I used PBE in VASP 6.6.1 to find which of 13 crystals of space group Cmcm reaches a longitudinal speed of sound of 4.2 km/s. The tolerance was 0.2 km/s, and each run covered one candidate. Each candidate's volume per atom is known from earlier calculations, as follows:

```json
[
  {"candidate": "K2LiSb", "volume per atom (Å³)": 36.28},
  {"candidate": "Au", "volume per atom (Å³)": 18.02},
  {"candidate": "BiAsO4", "volume per atom (Å³)": 16.28},
  {"candidate": "Si", "volume per atom (Å³)": 21.98},
  {"candidate": "Ag2S", "volume per atom (Å³)": 22.55},
  {"candidate": "Na2AgAs", "volume per atom (Å³)": 23.44},
  {"candidate": "Na2AgSb", "volume per atom (Å³)": 26.85},
  {"candidate": "MgHf2O5", "volume per atom (Å³)": 13.44},
  {"candidate": "Ge3Pb", "volume per atom (Å³)": 28.51},
  {"candidate": "K2AgBi", "volume per atom (Å³)": 37.09},
  {"candidate": "Li4SiO4", "volume per atom (Å³)": 9.22},
  {"candidate": "WSiGe", "volume per atom (Å³)": 14.55},
  {"candidate": "LiTaO3", "volume per atom (Å³)": 14.42}
]
```

The choice was guided by earlier results for crystals of space group Cmcm. In those, a larger volume per atom mostly came with a lower longitudinal speed of sound.

K2AgBi came first. Its longitudinal speed of sound is 2.4 km/s.

That is too low. So the next candidate has a smaller volume per atom: Na2AgSb, at 26.85 Å³. It gives 3.2 km/s.

Joining the last two results with a straight line, the target falls at a volume per atom of about 14.05 Å³. Of the remaining crystals, LiTaO3 is closest, at 14.42 Å³. It gives 4.3 km/s.

That matches the target of 4.2 km/s. The search ends with this crystal, after three runs.